The question is at which biaxial strain in the (0001) plane the density of Mn3Fe2Pt (P-3m1) reaches 11.150 g/cm³, to within 0.030 g/cm³. We answer it by calculation with PBEsol in GPAW. We should keep in mind that runs can only be made at the following settings: -3.6, -2.4, -1.2 and 0 %.

The first run, at -1.2 %, gives 10.982 g/cm³. The value so far is too low. Since stretching a crystal usually lowers its density, the next setting should lie on the side this indicates, and so we take -2.4 %, which gives 11.153 g/cm³. This result is within the tolerance, so the search is finished. Interpolated between the runs, the exact value of 11.150 g/cm³ would lie near -2.38 %.